The question is which share of Te replaced by S brings the formation energy of SnPb4Te4Se (Imm2) to −0.4210 eV/atom, within 0.0060 eV/atom. Calculations with PBE in GPAW 26.7.0 answer it. Runs are possible only at 0, 25, 50, 75 and 100 %.

At 0 %, the first result is −0.3978 eV/atom. The first setting lay at the edge of the range. The resulting value was too high. The search could only continue in one direction. It continued with 50 %. The value there is −0.4235 eV/atom. The value falls inside the tolerance. The search took two runs in all.